Effect of biaxial strain in the (001) plane on the in-plane stress of SiGeO4 (Cmmm)

The question is at which biaxial strain in the (001) plane the in-plane stress of SiGeO4 (Cmmm) reaches -3.1 GPa, within 0.6 GPa. We answer it with PBE calculations in VASP 6.6.1. Keep in mind that the calculations are available at -1.5, -0.75, +0.75 and +1.5 % and at no other settings.

The first run, at +0.75 %, gives 2.8 GPa.

At this point the result is too high. It is known that more stretching needs more tensile stress. Following that, the next run uses -0.75 %, and the value there is -3.1 GPa. This is acceptably close to the target of -3.1 GPa, so the search is complete.